This section searches 13 crystals of four elements for a band gap of 2.93 eV, with a tolerance of 0.20 eV. The calculations use HSE03 in VASP and proceed candidate by candidate. Before these calculations, the structures were relaxed with PBEsol. For each candidate, the mean atomic mass is known in advance, as listed below.

```
candidate           mean atomic mass (u)
Ba2TiSnO6 (Fm-3m)                   53.7
AlGePbH (P3m1)                      77.0
Ba2TaSbO6 (R-3)                     67.3
AlGaSbP (P3m1)                      62.4
Cs2InAgBr6 (Fm-3m)                  96.8
AlGa2InAs4 (P-4m2)                  72.6
SrCaTi2O6 (Fm-3m)                   31.9
Mg2HgTe2Se (I-4m2)                  97.2
CaSiSnO5 (C2/c)                     33.4
BaFe2PbO6 (P4/mmm)                  55.2
KNa4LiSb2 (R-3m)                    47.7
ZrSiGeO6 (P2)                       32.0
ScAl2InN4 (Pm)                      33.7
```

Among crystals of four elements, a higher mean atomic mass has in earlier results mostly gone together with a smaller band gap. The search draws on this tendency.

A first calculation for Mg2HgTe2Se gives a band gap of 1.41 eV. Too low a result points to a crystal with a lower mean atomic mass. The choice is AlGePbH, with 77.0 u. It yields 0.00 eV. The result for AlGePbH moved away from the target, against the rule of thumb. The mean atomic mass is evidently not all that counts. The search continues. Since the value is too low, the next candidate should have a lower mean atomic mass. For KNa4LiSb2 (47.7 u), the result is 0.74 eV. This is too low, so a crystal with a lower mean atomic mass comes next. It is SrCaTi2O6, with a mean atomic mass of 31.9 u, and it gives 3.06 eV. The tolerance is satisfied. The search ends with this crystal.